Using tblite 0.8.0 at the GFN1-xTB level, we search for the biaxial strain in its plane at which the minimum direct gap of WMoSe2S2 (single layer) equals 1.42 eV within 0.01 eV. The set of settings at which runs were possible comprises 0, +0.75, +1.5 and +2.25 % and no others.

An initial calculation at 0 % yields 1.70 eV.
A result that is too high at the outermost setting leaves only one direction open. The subsequent run therefore used +1.5 %, for which the value was 1.51 eV.
The straight line through the preceding two runs meets the target at roughly +2.21 %. At the nearest available setting, +2.25 %, the result is 1.42 eV.
This falls within the tolerance, and the search is accordingly concluded.